Which of 11 crystals that contain selenium has a transverse speed of sound of 1.56 km/s, within 0.04 km/s? Runs with PBEsol in VASP 6.6.1 test one candidate at a time.

Known values of volume per atom from earlier calculations are given in the table for each candidate.

\begin{tabular}{lrr}
\hline
candidate & structure & volume per atom (Å³) \\
\hline
VCu3SeS3 & R3m & 19.328 \\
Al2SeS2 & Imm2 & 22.235 \\
RbAu3Se2 & P-3m1 & 28.029 \\
CaMg2ZnCd2Se6 & Cm & 27.481 \\
MgZn2Te2Se & I-4m2 & 27.668 \\
GaAgHg2Se2S2 & Fmm2 & 24.816 \\
Tl2Bi2Te3Se & Cm & 32.435 \\
MgZn2Se2S & I-4m2 & 22.448 \\
Ba2Se3S & P1 & 31.057 \\
Mg3CdTe2Se2 & Pmmm & 23.605 \\
Sn4TeSe3 & Cmmm & 27.499 \\
\hline
\end{tabular}

Guide for the search: in earlier results for crystals that contain selenium, the transverse speed of sound is mostly lower where the volume per atom is larger.

The first candidate, Mg3CdTe2Se2, gives 2.56 km/s.

Too high. So the next candidate has a larger volume per atom. This is Ba2Se3S, at 31.057 Å³. Result: 1.63 km/s.

A linear estimate places the target near a volume per atom of 31.618 Å³. The next candidate is Tl2Bi2Te3Se (32.435 Å³), the closest of those remaining, with a result of 1.59 km/s.

It meets the target of 1.56 km/s within the tolerance. The search stops after three runs.